For NiSi (Pnma), the question is which pressure brings the shortest interatomic distance to 2.269 Å, within 0.001 Å. This is answered by calculations with PBE in the unnamed plane-wave code. Runs are limited to -2, -1, 0, 0.3, 0.7, 1.5, 3, 5, 7.5 and 10 GPa, and no intermediate settings are available.

A first calculation is made at 1.5 GPa and gives 2.283 Å. So far the value is too high. It is known that pressure usually brings the atoms closer together. The search therefore moves to 10 GPa, which gives 2.259 Å.

Drawing a straight line through the two most recent points gives about 6.46 GPa for the target. The closest setting we can use is 7.5 GPa, and it yields 2.265 Å. The last two results define a straight line that meets the target at about 5.83 GPa. At 5 GPa, the nearest setting available, the value is 2.272 Å. No setting meets the tolerance. The target of 2.269 Å lies between the results for the neighbouring settings 5 GPa and 7.5 GPa, but neither is close enough. The closer of the two is 5 GPa, with 2.272 Å, and a straight line between the two results reaches the target at about 6.07 GPa.